For MgZn2O3 (P3m1), what biaxial strain in the (10-10) plane gives an in-plane stress of -3.85 GPa within 0.40 GPa? Calculations with rigid-ion Morse, done in LAMMPS, will tell us. Runs were not possible at arbitrary settings. We could use -3, -1.5, +1.5 and +3 % and no others.

We begin at -1.5 % and obtain -2.02 GPa. The result so far is too high. Since more stretching needs more tensile stress, the next setting should lie on the side that corrects this, so we ran -3 %, which gave -3.87 GPa.

This meets the target within the tolerance, and the search stops here. All together, two runs were made. For exactly -3.85 GPa, interpolation between the runs points to roughly -2.98 %.